For Ni3Ge (Cu3Au type), the aim was to find the biaxial strain in the (111) plane at which the Fermi velocity reaches 1.917 ×10⁵ m/s, to within 0.009 ×10⁵ m/s. The calculations were made with HSE06 in the unnamed plane-wave code. As it stands, we can compute results at -4.5, -3, -1.5 and 0 % and at no other settings.

At −3 %, the first calculation gave 2.036 ×10⁵ m/s.

Since the value was too high and the direction was not yet known, I made a second run at −4.5 %, obtaining 2.425 ×10⁵ m/s.

The value moved the wrong way. Going instead to −1.5 %, on the opposite side, gave 1.911 ×10⁵ m/s.

As this is within the tolerance, no further runs were needed. The search took three runs in total.

If one interpolates between the runs, a value of exactly 1.917 ×10⁵ m/s corresponds to about −1.57 %.